Effect of biaxial strain in the (001) plane on the band gap of SiC (zinc blende)

This search finds the biaxial strain in the (001) plane that brings the band gap of SiC (zinc blende) to 1.000 eV, with a tolerance of 0.020 eV. All runs were done with PBEsol in Quantum ESPRESSO 7.5. For this question, the choice is limited to -3.6, -2.4, -1.2 and 0 %, since those are the only settings at which runs are possible.

A first calculation at −3.6 % returns 0.860 eV.

Starting from an extreme setting, the first result was too low. Settings on that side are exhausted by definition, so we move inward to −2.4 %. The result there is 0.994 eV. This is acceptably close to the target of 1.000 eV, so the search is complete.